Solution: choosing among crystals that contain lead by effective electron mass

Here the candidates are 11 crystals that contain lead, and the target is an effective electron mass of 0.27 mₑ within 0.01 mₑ. We compute it with WC in FLEUR for one crystal at a time. Keep in mind that the geometries come from a PBEsol relaxation carried out beforehand. The table below lists the band gap for each candidate, taken from earlier calculations.

\begin{tabular}{lrr}
\hline
candidate & structure & band gap (eV) \\
\hline
Sr2HfPbO6 & Fm-3m & 2.619 \\
Sn3PbF8 & Pm-3m & 3.186 \\
Si3PbC4 & P3m1 & 0.429 \\
CaPb3Se2S2 & R-3m & 0.602 \\
HgPbSe2 & P3m1 & 0.324 \\
Ba3PbSe4 & Pm-3m & 1.538 \\
PbTe & rock salt & 0.639 \\
Sr3PbTe4 & Pm-3m & 1.308 \\
CaPbSe2 & R-3m & 1.263 \\
CsNaPb2Cl6 & P4/mmm & 1.870 \\
SrPbSe2 & R-3m & 1.359 \\
\hline
\end{tabular}

For crystals that contain lead, earlier results suggest a simple rule: a larger band gap usually means a larger effective electron mass. We let this rule steer the search. The first candidate is HgPbSe2, and its effective electron mass comes out as 0.12 mₑ. With the value too low, the next choice is Sr3PbTe4, which has a larger band gap of 1.308 eV and gives 0.14 mₑ. The result is below target, so CsNaPb2Cl6, with a larger band gap of 1.870 eV, is next. It gives 0.27 mₑ. The calculation for CsNaPb2Cl6 gives 0.27 mₑ, which meets the target of 0.27 mₑ, after three runs.